From a set of 13 crystals that contain carbon, a crystal with a mean nearest-neighbour distance of 1.2440 Å is sought, with a tolerance of 0.0300 Å. The mean nearest-neighbour distance is computed for one candidate at a time using r2SCAN+rVV10 in the unnamed plane-wave code. The known values of mean atomic mass for the candidates are given below.

| candidate | structure | mean atomic mass (u) |
|---|---|---|
| Si2GeC | Pmm2 | 35.20 |
| MgCO3 | R-3c | 16.86 |
| Si5GeC4 | P3m1 | 26.11 |
| Zr8C3N5 | Cm | 52.24 |
| HfSi6C7 | R3m | 30.79 |
| Si3Ge2Sn2C3 | R3m | 50.30 |
| Si4Ge3C | P-43m | 42.78 |
| H8Se3C16 | P2_12_12_1 | 16.19 |
| NiPd5C2 | C2 | 76.85 |
| SiC | zinc blende | 20.05 |
| ZrHf2CN2 | Imm2 | 81.37 |
| GeSn5C4 | R3m | 71.42 |
| TaAlC2 | P4/mmm | 57.99 |

The selection of candidates is guided by earlier results for crystals that contain carbon, in which a higher mean atomic mass mostly goes with a larger mean nearest-neighbour distance.

1. The first candidate is MgCO3, whose mean nearest-neighbour distance comes out as 1.4457 Å.
2. The target has been exceeded, which calls for a lower mean atomic mass. The next candidate is H8Se3C16, with 16.19 u, and the result is 1.2599 Å.

H8Se3C16 meets the target with 1.2599 Å, after two runs.